## Finding a target minimum optical phonon frequency among crystals that contain carbon

Our goal is a minimum optical phonon frequency of 130 cm⁻¹, within 4 cm⁻¹, among 13 crystals that contain carbon. We run PET-OMAD-S in UPET on one candidate at a time. Here are the volumes per atom of the candidates, all from earlier calculations.

| candidate | structure | volume per atom (Å³) |
|---|---|---|
| Zr2VCN2 | P3m1 | 10.86 |
| HfTi2MoC4 | C2/m | 10.50 |
| Si4GeSn2C5 | Cm | 13.49 |
| CaMgC2N4 | C2/m | 12.48 |
| Zr3HfCN3 | Pm-3m | 11.90 |
| Ti2NbCN2 | Imm2 | 9.93 |
| HfTa2NbC4 | P2/m | 11.24 |
| HfTa2Nb2C5 | Cm | 11.20 |
| Hf3VC2N2 | R3m | 11.03 |
| TiAlMoC | P-6m2 | 13.17 |
| Ti4CN3 | P4/mmm | 9.42 |
| Si5C | P3m1 | 16.51 |
| Hf2TiC2N | P-3m1 | 11.24 |

Earlier results for crystals that contain carbon show that those with a larger volume per atom mostly have a lower minimum optical phonon frequency. We use this to guide the choice.

We start with Hf3VC2N2, which gives 91 cm⁻¹. Since the result is too low, the next candidate should have a smaller volume per atom. We take Ti4CN3 (9.42 Å³) and get 190 cm⁻¹. The last two results give a linear estimate of about 10.40 Å³ for the volume per atom. Of the crystals still left, HfTi2MoC4 is closest at 10.50 Å³. Its result is 146 cm⁻¹. Fitting a straight line to the last two results gives a volume per atom of about 10.89 Å³. The best match left is Zr2VCN2 (10.86 Å³), which comes out at 144 cm⁻¹. After four runs, the search ends without a match. Going by the results so far and the rule we used to choose candidates, the crystal we want should have a volume per atom between 10.86 Å³ and 11.03 Å³, but none of the untried candidates falls in that range. The closest result was the one for Zr2VCN2, at 144 cm⁻¹.